Let's find which of 11 crystals of three elements reaches a band gap of 1.450 eV, within 0.100 eV. The band gap of each candidate comes from vdW-DF in SIESTA 5.4.2, one at a time. One thing to keep in mind: the structures were relaxed beforehand with a different method, r2SCAN.

For each candidate the mean atomic mass is already available, as listed below.

<table>
<tr><th>candidate</th><th>mean atomic mass (u)</th></tr>
<tr><td>Rb3SiH7 (P4/mbm)</td><td>26.50</td></tr>
<tr><td>ScNbO4 (P2/c)</td><td>33.64</td></tr>
<tr><td>HfTiO4 (R-3m)</td><td>48.39</td></tr>
<tr><td>Cs2TeI6 (Fm-3m)</td><td>128.31</td></tr>
<tr><td>TiIr2Mo5 (P-4m2)</td><td>114.01</td></tr>
<tr><td>VW2Si6 (Immm)</td><td>65.24</td></tr>
<tr><td>AlInO3 (R32)</td><td>37.96</td></tr>
<tr><td>Cr5SiB2 (I4/mcm)</td><td>38.71</td></tr>
<tr><td>HfVO4 (R-3m)</td><td>48.90</td></tr>
<tr><td>NbGaO4 (P2/c)</td><td>37.77</td></tr>
<tr><td>MgCd2Se3 (Cmc2_1)</td><td>81.01</td></tr>
</table>

Earlier results for crystals of three elements show that those with a higher mean atomic mass mostly have a smaller band gap. That gives us a way to choose the next candidate.

The first candidate is NbGaO4, which gives 3.089 eV. The result is above the target, so we pick a crystal with a higher mean atomic mass, namely MgCd2Se3 at 81.01 u, and get 1.470 eV. This result falls within the tolerance, which makes this crystal the one being looked for.